We search among 12 films with (11-20) faces for a crystal with a surface energy of 0.8 J/m², within 0.1 J/m². We calculate the surface energy for one candidate at a time with PET-OMat-S in UPET. The table below gives the mean nearest-neighbour distance of every candidate from earlier calculations.

| candidate | crystal structure | film | mean nearest-neighbour distance (Å) |
|---|---|---|---|
| InB3Sb2P2(11-20) | R3m | 7.4 Å | 2.1221 |
| InAgS2(11-20) | R-3m | 5.7 Å | 2.5533 |
| MoN(11-20) | WC type | 8.6 Å | 2.1187 |
| Zn2SeS(11-20) | P3m1 | 4.0 Å | 2.3187 |
| Al2AsP(11-20) | R3m | 6.0 Å | 2.3795 |
| ScBC(11-20) | P6_3/mmc | 7.3 Å | 1.9002 |
| Ga2In3As2P3(11-20) | R3m | 8.2 Å | 2.4726 |
| Si2Ge2SnC(11-20) | P3m1 | 7.6 Å | 2.1821 |
| YAlO3(11-20) | R-3c | 10.5 Å | 1.9491 |
| TiCrSb2(11-20) | P-3m1 | 8.1 Å | 2.7110 |
| Ti2CN(11-20) | R-3m | 6.1 Å | 1.9996 |
| AlAg(11-20) | R-3m | 7.3 Å | 2.7595 |

The choice of candidates follows a trend seen in earlier results for films with (11-20) faces. In these, a larger mean nearest-neighbour distance usually comes with a lower surface energy. We start with InAgS2(11-20) and obtain a surface energy of 0.6 J/m². The result lies below the target, which points to Ga2In3As2P3(11-20) with its smaller mean nearest-neighbour distance of 2.4726 Å. It yields 0.5 J/m². Contrary to the rule of thumb, Ga2In3As2P3(11-20) takes the value further from the target. The mean nearest-neighbour distance evidently does not decide the outcome alone, and the search goes on. Since the result is too low, the next candidate has a smaller mean nearest-neighbour distance. Al2AsP(11-20) (2.3795 Å) gives 0.8 J/m². The value matches the target of 0.8 J/m² within the tolerance, so this crystal ends the search after three runs.